For Al2AsP (R3m), we look for the biaxial strain in the (11-20) plane that gives a minimum direct gap of 2.98 eV, accepting a deviation of 0.02 eV. The runs are done with VASP at the G0W0@PBE level. All structures come from a preceding relaxation carried out with PBEsol. No settings other than -3.6, -2.4, -1.2 and 0 % can be used for a run.

At -2.4 %, the first calculation gives 2.75 eV. The value is below the target. A single run does not show the direction, so we try -3.6 % next and obtain 2.56 eV.

A straight line through the last two runs reaches the target at about -0.9 %. The nearest available setting is -1.2 %, which gives 2.90 eV. The direction was right, but the step was too short. The next run is at 0 %, further on. It gives 2.97 eV. This lies within the tolerance around the target of 2.98 eV, so the search ends after four runs.